Screening crystals of three elements by band gap

We want a crystal among 12 crystals of three elements whose band gap is 2.48 eV to within 0.20 eV. Each candidate is calculated separately with GLLB-SC in GPAW 26.7.0. Before these calculations, the structures were relaxed with LDA. The mean atomic mass of each candidate is already known:

```
candidate,structure,mean atomic mass (u)
Cs2HfF6,P-3m1,62.0
SrTiO3,cubic perovskite,36.7
SrTiO3,P4mm,36.7
AlGa3Sb4,Amm2,90.4
Ba2PCl,R-3m,85.3
Al2CS,R3m,24.5
Cd5HgTe6,P3m1,127.4
Cs2ZnS2,Ibam,79.1
ScAl5N6,R3,22.0
Si5GeN8,Pm,23.2
MgHgSe2,R3m,95.7
SrZrN2,R-3m,51.7
```

Earlier calculations on crystals of three elements show mean atomic masses and band gaps mostly moving in opposite directions: a higher mean atomic mass tends to come with a smaller band gap. The search relies on this.

MgHgSe2 is calculated first and gives 1.07 eV.

The value is too low. Moving to a lower mean atomic mass, we take Cs2ZnS2, whose mean atomic mass is 79.1 u, and obtain 5.68 eV.

By a linear estimate, the target corresponds to a mean atomic mass of about 90.6 u. The next candidate is AlGa3Sb4, nearest at 90.4 u, which gives 0.71 eV.

A linear estimate from the last two results places the target near a mean atomic mass of 86.4 u. The closest candidate left is Ba2PCl, at 85.3 u, which yields 2.57 eV.

With this result, the crystal fits the target of 2.48 eV, and no further candidates are needed. The search took four runs.